The aim is to find the pressure that gives ScTaSb2Cl2 (P2/m) a density of 6.5 g/cm³, to within 0.1 g/cm³. Runs with PBE+D3(BJ) in the unnamed plane-wave code settle the question. Runs are available only at the following settings: 0, 2, 4, 6 and 8 GPa.

The first calculation is done at 2 GPa and comes out at 6.8 g/cm³. At this point the value is too high. We know that pressure raises the density. Following that, the next choice is 0 GPa, and the result is 6.5 g/cm³. This is close enough to 6.5 g/cm³, so no further runs are needed.